# The share of Sb replaced by As that gives AlGa4Sb5 (Imm2) a chosen lattice parameter c

The target is a lattice parameter c of 5.9550 Å for AlGa4Sb5 (Imm2), with a tolerance of 0.0200 Å. The setting varied is the share of Sb replaced by As. Each run uses MACE-MPA-0 in MACE. Calculations could be carried out at 0, 40, 60, 80 and 100 % and at no other settings.

A first calculation at 80 % returns 5.8318 Å. The value falls short of the target. A second run at 100 % is needed to find the direction. It yields 5.7318 Å. Fitting a straight line to the last two runs points to about 55 %. We take 60 % as the nearest option. The result is 5.9434 Å. The target is reached at 60 %, with 5.9434 Å. In total, three runs were made.

The runs described above are summarised here in the order in which they were performed.

| share replaced (%) | c (Å) |
|---|---|
| 80 | 5.8318 |
| 100 | 5.7318 |
| 60 | 5.9434 |